# Finding the biaxial strain in the (100) plane that gives GaAlN2 (Pmn2_1) a set mean nearest-neighbour distance

At which biaxial strain in the (100) plane does the mean nearest-neighbour distance of GaAlN2 (Pmn2_1) come to 1.878 Å, within 0.003 Å? We find out with PBEsol in Quantum ESPRESSO. Only a fixed set of settings is available: -3, -1.5, 0, +1.5 and +3 %.

Run one uses 0 % and yields 1.902 Å.

Our current result is too high. Because stretching a crystal usually moves its atoms apart, we choose −1.5 % next. That run gives 1.890 Å.

The last two runs give a linear estimate of about −3.0 %. We choose −3 %, the closest setting, and find 1.878 Å.

This is close enough. We end the search here.